# Identifying crystals of space group R3m with a target minimum direct gap

Among 9 crystals of space group R3m, we seek one with a minimum direct gap of 3.445 eV to within 0.100 eV, calculating the minimum direct gap with SCAN in VASP 6.6.1 for one candidate at a time. The candidates and their known values of the mean atomic mass are given in the following table.

```
candidate    mean atomic mass (u)
InBPN                       42.65
Ga2AsP                      61.34
MgSiN2                      20.10
Pb5Se4S                    138.39
Mg2SeS                      39.91
Mg2Cd2Te3Se                 91.90
LuAlO3                      49.99
Al3GaInP5                   42.04
ScAlO3                      23.99
```

Earlier results for crystals of space group R3m indicate that those with a higher mean atomic mass mostly have a smaller minimum direct gap, and this trend guides the choice of candidates.

For the first candidate, ScAlO3, the calculated minimum direct gap is 4.920 eV.

With the value too high, a higher mean atomic mass is sought, and Ga2AsP (61.34 u) is selected. It returns 1.271 eV.

The last two results, joined by a straight line, point to a mean atomic mass of about 39.09 u. Among the candidates left, Mg2SeS is nearest, with 39.91 u, and gives 3.418 eV.

Agreement with 3.445 eV is achieved within the tolerance, identifying this crystal as the one sought.